We search 13 crystals that contain germanium for an effective hole mass of 0.41 mₑ, within 0.06 mₑ, running r2SCAN+rVV10 in VASP on a single candidate at each step. All calculations use structures relaxed beforehand with rev-vdW-DF2.

From earlier calculations, the band gap of every candidate is already known:

| candidate | band gap (eV) |
|---|---|
| MgGeSn4O6 (P4mm) | 0.8 |
| Ge2SeS (Amm2) | 0.6 |
| GeSnO2 (P4mm) | 0.9 |
| GeSn3Se5S3 (P3m1) | 0.3 |
| Ge2Sb2Se2S3 (P3m1) | 0.3 |
| Ge3SnTeSeS2 (Pm) | 0.5 |
| Ge2Bi3SbTe8 (Cm) | 0.4 |
| Mg3GeO4 (Cm) | 2.5 |
| Ge2BiAsTe5 (P3m1) | 0.3 |
| Ge3SnTe2S2 (Pm) | 0.6 |
| Ge3SnSe2S2 (Pm) | 0.9 |
| Ge2SbSe2I3 (Cmcm) | 0.7 |
| Y2Ge2Te5 (P-3m1) | 1.0 |

Earlier results for crystals that contain germanium show that those with a larger band gap mostly have a larger effective hole mass. This guides the choice of the next candidate.

The search begins with Ge3SnTe2S2. Its effective hole mass comes out at 0.78 mₑ. To bring the result down toward the target, we choose a smaller band gap: Ge2Sb2Se2S3 with 0.3 eV, giving 0.18 mₑ. The last two results suggest, by a linear estimate, a band gap of about 0.4 eV, so the next candidate is Ge2Bi3SbTe8 (0.4 eV). Its result is 0.41 mₑ. That identifies the crystal in question, which ends the search after three runs.